## Searching films with (11-20) faces that contain fluorine for a target minimum direct gap

Which of 11 films with (11-20) faces that contain fluorine has a minimum direct gap of 0.80 eV, within 0.20 eV? The minimum direct gap is calculated with PBE in GPAW for one candidate at a time. Listed below is the mean nearest-neighbour distance of each candidate, taken from earlier calculations.

\begin{tabular}{lrrr}
\hline
candidate & crystal structure & film & mean nearest-neighbour distance (Å) \\
\hline
Sr2ClF3(11-20) & R3m & 8.3 Å & 2.46 \\
BaCeO2F2(11-20) & R3m & 4.1 Å & 2.26 \\
BaGeF6(11-20) & R-3m & 3.7 Å & 1.95 \\
CsNaF2(11-20) & R-3m & 7.6 Å & 2.39 \\
BaCaF4(11-20) & R-3m & 8.4 Å & 2.38 \\
Rb2SnF6(11-20) & P-3m1 & 9.3 Å & 2.18 \\
Pb2PF(11-20) & R-3m & 8.3 Å & 2.51 \\
NaYF4(11-20) & R-3m & 5.9 Å & 2.19 \\
YAgF4(11-20) & R-3m & 6.0 Å & 2.20 \\
Cs2IF(11-20) & R-3m & 7.2 Å & 3.15 \\
Sr4N2ClF(11-20) & – & 8 Å, Cl at the surface & 2.50 \\
\hline
\end{tabular}

The choice is guided by earlier results for films with (11-20) faces that contain fluorine: in these, a larger mean nearest-neighbour distance mostly comes with a smaller minimum direct gap.

Calculated first, Rb2SnF6(11-20) gives 4.93 eV. Next, because the value is too high, comes Pb2PF(11-20), whose mean nearest-neighbour distance of 2.51 Å is larger. Its result is 0.42 eV. With the result below the target, Sr2ClF3(11-20) is chosen for its smaller mean nearest-neighbour distance of 2.46 Å. It gives 4.98 eV. That is too high, so a crystal with a larger mean nearest-neighbour distance comes next: Sr4N2ClF(11-20), whose mean nearest-neighbour distance is 2.50 Å. It gives 0.71 eV. Since this is within the tolerance of the target value, this crystal is the one that was looked for, found after four runs.